We calculate the minimum direct gap of 14 crystals of four elements one after another, with PBE+D3(BJ) in VASP, until one lands within 0.20 eV of 4.98 eV. The geometries are those relaxed beforehand with PBE.

The mean atomic mass of each candidate, known beforehand, appears below.

| candidate | structure | mean atomic mass (u) |
|---|---|---|
| AlAgSeS | Cc | 61.47 |
| RbPH2O4 | P2_1/m | 22.81 |
| AlGa2SbAs2 | Imm2 | 73.01 |
| Cs3La3Si2Br4 | Cc | 99.27 |
| Li4GeCS6 | Cm | 25.40 |
| K4GeCS6 | P-62m | 36.12 |
| Al4InAs2P3 | Cm | 46.55 |
| RbLuSO | R3m | 77.12 |
| Na2LiGaAs2 | Cmce | 45.41 |
| CaMgSi2O6 | C2/c | 21.65 |
| CsRbSn2Br6 | P4/mmm | 93.52 |
| Cs3La3Si2I4 | Cc | 114.94 |
| Mg4CdTe4S | Imm2 | 75.21 |
| Al3Ga2As3P2 | Imm2 | 50.71 |

For crystals of four elements, earlier results link a higher mean atomic mass to a smaller minimum direct gap in most cases. The search uses this to pick candidates.

The first calculation treats Al4InAs2P3 and yields 1.44 eV.

The result falls short of the target. We move to a lower mean atomic mass and pick CaMgSi2O6 (21.65 u), which gives 4.96 eV.

This crystal meets the target of 4.98 eV. The search ends after two runs.